# Lattice parameter b of LiGe2N3 (Cmc2_1) versus share of Li replaced by Na: search for a target value

We search for the share of Li replaced by Na that brings the lattice parameter b of LiGe2N3 (Cmc2_1) to 5.674 Å, within 0.010 Å, using PBEsol calculations in VASP. Only the settings 0, 25, 50, 75 and 100 % are accessible to the calculations.

We start at 25 % and obtain 5.598 Å.

This lies below the target. To find the direction, a second run is made at 0 %, which gives 5.516 Å.

Fitting a straight line to the last two runs puts the target near 48 %. At 50 %, the nearest available setting, the result is 5.670 Å.

This is within tolerance of the target, 5.674 Å, and the search ends after three runs.

The runs described above are collected below in the order performed.

```
share replaced (%),b (Å)
25,5.598
0,5.516
50,5.670
```